The aim of this search is to identify, among 14 crystals that contain sodium, one whose shear modulus equals 30.5 GPa to within 1.0 GPa. Each candidate was calculated individually with VASP at the PBE level.

Each candidate's formation energy is already known from earlier calculations, and the values are tabulated as follows.

```
candidate,formation energy (eV/atom)
NaLiSc2F8 (P2/m),-3.503
NaZr2BiO6 (C2/m),-2.523
Na4BrF3 (Pm-3m),-2.263
NaLiTe (P4/nmm),-1.004
CsRbNa2H4O4 (Cm),-1.266
NaLaTi2O6 (Fm-3m),-3.023
NaZrTiBiO6 (Cm),-2.473
Na4Au2SbAs (Amm2),-0.478
NaAgCl2 (R-3m),-1.134
K3NaSe2 (P-4m2),-1.064
Na2AgAs (Cmcm),-0.389
Na3LiBrCl3 (R3m),-1.733
Na4Br3F (Pm-3m),-1.799
NaAgS (I4/mmm),-0.626
```

Earlier results for crystals that contain sodium show that those with a higher formation energy mostly have a lower shear modulus, and this trend was used to guide the choice of candidates.

We began with NaZrTiBiO6, obtaining a shear modulus of 23.9 GPa. As the result falls short of the target, we turned to NaZr2BiO6, whose formation energy is lower (-2.523 eV/atom). The calculated value is 30.6 GPa. Its value matches the target of 30.5 GPa within the tolerance, so this is the crystal being looked for.